# Finding the strain along [1-100] under uniaxial stress that gives BeCl2 (CdI2 type) the wanted volume per atom

I wanted to find the strain along [1-100] under uniaxial stress at which BeCl2 (CdI2 type) had a volume per atom of 17.045 Å³, to within 0.010 Å³, and ran PBE+D3(BJ) calculations in GPAW 26.7.0 to find it. Only the settings -1.6, -0.8, 0, +0.8 and +1.6 % were available for runs, so I could not check anything in between.

The starting point was 0 %, and the run there gave 17.129 Å³. With the result too high, I used the fact that stretching a crystal usually gives it more volume to pick the side of the next step. -1.6 % gave 17.009 Å³. A linear estimate from the previous two points gave about -1.12 %. I ran the nearest available setting, -0.8 %, which gave 17.070 Å³. Neither -1.6 % nor -0.8 % gave a result within the tolerance, although these two neighbouring settings straddled 17.045 Å³. Interpolating linearly between them gave about -1.13 %. Of the two, -0.8 % came closest with 17.070 Å³.

All runs mentioned so far are collected below in the order they were carried out.

```
strain (%),volume per atom (Å³)
0,17.129
-1.6,17.009
-0.8,17.070
```